The aim is to identify, among 9 crystals of space group C2/m, a crystal with an effective electron mass within 0.1 mₑ of 0.9 mₑ. The effective electron mass is obtained with LDA in SIESTA 5.4.2 for a single candidate at a time. Structural relaxation preceded these calculations and was carried out with PBEsol.

Earlier calculations provide the band gap for every candidate. These values are given in the following table.

| candidate | band gap (eV) |
|---|---|
| Al2Ga2SiO8 | 3.32 |
| Rb2CaHfSe4 | 0.84 |
| YSc3In2N6 | 0.62 |
| Sc4AlGaN6 | 0.57 |
| Y2Al4GaInN8 | 0.72 |
| ZnSnO3 | 1.43 |
| CdSnO3 | 0.64 |
| RbKTa2O6 | 3.48 |
| CsNa3O2 | 1.31 |

Within crystals of space group C2/m, earlier calculations show that a larger effective electron mass mostly accompanies a larger band gap. Candidates are chosen with this in mind.

CdSnO3 is calculated first and gives 0.2 mₑ. A larger band gap is called for, as the last value was too low. For ZnSnO3, with a band gap of 1.43 eV, the calculation gives 0.2 mₑ. As the result falls short of the target, the next candidate should have a larger band gap. Al2Ga2SiO8, with 3.32 eV, gives 0.4 mₑ. Since the value is too low, RbKTa2O6 is calculated next, its band gap (3.48 eV) being larger. The result is 2.7 mₑ. The search ends without a match. From the results so far and the rule that guided the search, the wanted crystal should have a band gap between 3.32 eV and 3.48 eV. None of the untried candidates falls in that range. The closest result was that of Al2Ga2SiO8, at 0.4 mₑ.